Among 9 films with (010) faces, which one has an ionisation energy of 5.17 eV to within 0.10 eV? I find out by calculating candidates one by one with LAK, in VASP 6.6.1. The structures used here had been relaxed beforehand with r2SCAN, not with the method of the calculations themselves.

I list the band gap of each candidate as found in earlier calculations.

```
candidate        crystal structure    film  band gap (eV)
PbSO3(010)                  P2_1/m  10.8 Å           3.47
Cd3Te2Se(010)                 Imm2  20.2 Å           1.48
ZnBeHgTe3(010)                  Cm   8.5 Å           1.98
AlGa2Sb2As(010)               Imm2   8.6 Å           1.04
SnSiO4(010)                   Cmmm   6.4 Å           2.48
Sc4AlN5(010)                  Immm   4.4 Å           1.45
Al5SbAs2P2(010)               Imm2   8.1 Å           1.11
RbO(010)                      Immm  11.9 Å           1.54
Zn2BeTeS2(010)                Imm2   7.8 Å           2.06
```

The choice is guided by a trend seen earlier for films with (010) faces. Where the band gap is larger, the ionisation energy is mostly higher as well.

1. For PbSO3(010), the first candidate, the result is 6.39 eV.
2. That is too high, so I turn to a crystal with a smaller band gap: SnSiO4(010), whose band gap is 2.48 eV. It gives 7.86 eV.
3. Contrary to the rule of thumb, SnSiO4(010) lands further from the target. The band gap evidently does not decide everything, and the search goes on. Since the result lies above the target, I choose a candidate with a smaller band gap. It is AlGa2Sb2As(010) (1.04 eV), and the result is 4.84 eV.
4. From the last two results, a straight line points to a band gap of about 1.20 eV. I take Al5SbAs2P2(010), whose band gap of 1.11 eV is the closest remaining, and get 5.11 eV.

This crystal fits 5.17 eV, and it ends the search after four runs.